### Selecting from crystals that contain tin by band gap

We have 10 crystals that contain tin and want one with a band gap of 3.044 eV, within 0.100 eV. The band gap is calculated for one candidate at a time, with HSEsol using VASP. Before these calculations, the structures had been relaxed with another method, LDA. For each candidate we already know the mean atomic mass, as the following table shows.

| candidate | structure | mean atomic mass (u) |
|---|---|---|
| SnO2 | P3_121 | 50.24 |
| Si2Ge9Sn | Cm | 69.05 |
| Sr2HfSnO6 | P4/mmm | 56.84 |
| SiGe2Sn | Cm | 73.01 |
| ZnSnSb2 | I-42d | 106.90 |
| Hg2SnSe4 | I-4 | 119.40 |
| BaSnO3 | cubic perovskite | 60.81 |
| SnS2 | I-42d | 60.94 |
| SnO2 | P4_2/mnm | 50.24 |
| Ti3SnO8 | C2/m | 32.53 |

The choice is guided by earlier results for crystals that contain tin. In these, a higher mean atomic mass mostly comes with a smaller band gap.

1. First we calculate Si2Ge9Sn and obtain 0.660 eV.
2. As the value falls short of the target, a crystal with a lower mean atomic mass is chosen next. This is Ti3SnO8, at 32.53 u, and the result is 3.235 eV.
3. Too high. SnO2 (P3_121), with a higher mean atomic mass of 50.24 u, comes next. It yields 3.015 eV.

With this result the search ends: this crystal is the one that was looked for.